The target is a work function of 3.975 eV, within 0.040 eV, and the candidates are 12 films that contain zirconium. Calculations with PBEsol in VASP 6.6.1 are run for one candidate after another.

The following table gives the mean nearest-neighbour distance of the candidates, as obtained in earlier calculations.

| candidate | crystal structure | film | mean nearest-neighbour distance (Å) |
|---|---|---|---|
| ZrHf3CN(010) | Amm2 | 15.1 Å | 2.22 |
| ZrRuP(010) | Pnma | 5.8 Å | 2.45 |
| ZrHf2Si3(001) | – | 8 Å, Zr at the surface | 2.54 |
| Zr5C2N3(100) | C2/m | 3.6 Å | 2.13 |
| ZrSiTe(100) | P4/nmm | 7.4 Å | 2.69 |
| ZrTi2(10-10) | P6/mmm | 4.0 Å | 2.67 |
| ZrSiC2(11-20) | P3m1 | 5.0 Å | 1.95 |
| Zr4CN3(010) | C2/m | 6.5 Å | 2.16 |
| Zr2Ni(101) | I4/mcm | 8.0 Å | 2.59 |
| Zr2ZnNiGe2(010) | Immm | 5.7 Å | 2.57 |
| ZrWSi(010) | Ima2 | 6.2 Å | 2.51 |
| Zr5HfAgAu2(100) | Fmm2 | 9.2 Å | 2.87 |

Earlier results for films that contain zirconium show that those with a larger mean nearest-neighbour distance mostly have a larger work function. The next candidate is chosen with this in mind. The first crystal to be calculated is Zr2ZnNiGe2(010), and the result is 4.203 eV. To bring the value down, the next candidate should have a smaller mean nearest-neighbour distance. The choice is ZrWSi(010), at 2.51 Å, which gives 3.477 eV. By a straight line through the two latest results, the target lies near a mean nearest-neighbour distance of 2.55 Å. So next is ZrHf2Si3(001), at 2.54 Å: 3.912 eV. At this point the workflow stops. The rule used to choose candidates, together with the results gathered, places the wanted mean nearest-neighbour distance between 2.54 Å and 2.57 Å. None of the candidates not yet computed has a value in that interval, so no further run is started. The nearest result was that of ZrHf2Si3(001), 3.912 eV.